# Finding the pressure that gives MnAuC2O6 (R-3) a chosen volume per atom

I tried to determine the pressure at which MnAuC2O6 (R-3) reaches a volume per atom of 9.728 Å³, allowing a deviation of 0.080 Å³. All runs were done with LDA in VASP 6.6.1. My calculations are limited to the settings 0, 5, 10 and 20 GPa.

I started at 0 GPa and got 10.206 Å³. Because pressure lowers the volume per atom, and my value was too high, I tried 10 GPa next and obtained 9.374 Å³. A straight line through the last two runs reaches the target at about 5.7 GPa. The nearest setting I could use was 5 GPa, and it gave 9.749 Å³. That is close enough to the target of 9.728 Å³, and the search ended after three runs.

The table below lists all of my runs in the order I made them.

```
pressure (GPa)  volume per atom (Å³)
0                             10.206
10                             9.374
5                              9.749
```